We search 14 films with (010) faces for one with an ionisation energy of 6.1 eV, allowing 0.1 eV either way. Each candidate is calculated on its own, with LDA in GPAW. From earlier calculations we already know the mean nearest-neighbour distance of each candidate. Here they are:

```
candidate        crystal structure    film  mean nearest-neighbour distance (Å)
Al2In2As3P(010)                 Cm   8.2 Å                                2.431
SiSe2O6(010)                P2_1/c   6.5 Å                                1.758
ZrHfO4(010)                   Pmmn   7.1 Å                                1.989
Si2GeN4(010)                P2_1/m   7.4 Å                                1.703
NbAlO4(010)                   Cmmm   9.7 Å                                1.884
Hf3TiO8(010)                  Immm  10.0 Å                                1.944
Ge5Te4S(010)                    Cm   8.1 Å                                2.654
Al2GaP3(010)                  Imm2  11.7 Å                                2.333
AlIn2As2P(010)                  Cm   8.3 Å                                2.426
BiSeI(010)                    Pnma   6.3 Å                                2.785
Ga3AlAs4(010)                   Cm   5.9 Å                                2.420
Pt2TeSeS2(010)                  Cm   3.8 Å                                2.259
YTaO4(010)                    P2/c   5.4 Å                                1.921
GaAlAs2(010)                    Cm  17.9 Å                                2.424
```

For films with (010) faces, a larger mean nearest-neighbour distance mostly goes with a lower ionisation energy, as earlier results show. That helps us decide which candidate to try.

We begin with AlIn2As2P(010), and the result is 5.4 eV.

To bring the value up, we go to a crystal with a smaller mean nearest-neighbour distance: Pt2TeSeS2(010), at 2.259 Å. This gives 5.0 eV.

The value for Pt2TeSeS2(010) went the wrong way, even though its mean nearest-neighbour distance suggested otherwise. So the mean nearest-neighbour distance is not all that counts, and we continue. To bring the value up, we go to a crystal with a smaller mean nearest-neighbour distance: NbAlO4(010), at 1.884 Å. This gives 7.4 eV.

A linear estimate based on the last two results points to a mean nearest-neighbour distance of about 2.087 Å. We pick ZrHfO4(010), whose mean nearest-neighbour distance of 1.989 Å is nearest among the remaining crystals, and get 6.1 eV.

So this is the crystal we were looking for, and the search stops here after four runs.